Among 8 crystals that contain cobalt, we looked for a volume per atom of 10.37 Å³ to within 0.10 Å³, calculating one candidate at a time with LDA in VASP. The mean atomic mass was already known for every candidate and is listed below.

```
candidate   structure  mean atomic mass (u)
CoO           WC type                 37.47
TiCo3      Cu3Au type                 56.17
GaCo        CsCl type                 64.33
TiCo        CsCl type                 53.40
CoH         rock salt                 29.97
ScCo3B2        P6/mmm                 40.56
Cr3Co        P6_3/mmc                 53.73
CoSi            P2_13                 43.51
```

Earlier results for crystals that contain cobalt showed that those with a higher mean atomic mass mostly have a larger volume per atom. This guided the choice of candidates.

1. For CoH, the first candidate, the result was 5.88 Å³.
2. The result fell short of the target, so we went to TiCo3, whose mean atomic mass of 56.17 u is higher. It gave 10.45 Å³.

This was the crystal we were looking for, so the search ended after two runs.